The task is to find which of 9 single layers has an electron affinity of 4.749 eV, within 0.100 eV. The electron affinity is calculated with PBE in SIESTA 5.4.2, one candidate at a time. Previous calculations provide the band gap for all candidates. They are shown in the table that follows.

```
candidate	band gap (eV)
Al2BN3	3.6
CaMgCl4	5.6
GeSnSe4	0.3
Zr3TiS8	0.7
HgI2	1.7
PbI2	2.7
PbBr2	2.8
Bi2TeSe2	1.1
GaSBr	1.5
```

Within single layers, earlier results show a larger band gap mostly paired with a smaller electron affinity, and this is what guides the choice here. For Bi2TeSe2, the first candidate, the calculation gives an electron affinity of 4.871 eV. This is too high, so the next candidate should have a larger band gap: GaSBr, with a band gap of 1.5 eV. It gives 4.748 eV. This crystal is therefore the one we were looking for.